We search 8 crystals of three elements for a mean nearest-neighbour distance of 2.2484 Å within 0.0300 Å, calculating each candidate separately with PET-MAD-S 1.6+D3(BJ) in UPET.

The table below lists the mean atomic mass of each candidate, which is already known.

```
candidate         mean atomic mass (u)
Ga4SbAs3 (Amm2)                   78.2
MgTi2O5 (Cmcm)                    25.0
MgTa2O6 (Pmn2_1)                  53.6
InAlN2 (R-3m)                     42.5
Ga5InTe6 (Cm)                    102.4
Sc4InN5 (C2/m)                    36.5
AlGa2Sb3 (P3m1)                   88.6
GaBN2 (P-4m2)                     27.1
```

Earlier results for crystals of three elements show that those with a higher mean atomic mass mostly have a larger mean nearest-neighbour distance. This guides the choice among the candidates. First, we calculate MgTa2O6 and obtain 1.9523 Å. Since the value is too low, we move to a higher mean atomic mass and calculate AlGa2Sb3 (88.6 u), which yields 2.6462 Å. Since the value is too high, we move to a lower mean atomic mass and calculate Ga4SbAs3 (78.2 u), which yields 2.4667 Å. After three runs, the search stops with no crystal found. The results and the search rule place the mean atomic mass of the wanted crystal between 53.6 u and 78.2 u. No untried candidate lies in this interval. The nearest value comes from Ga4SbAs3, with 2.4667 Å.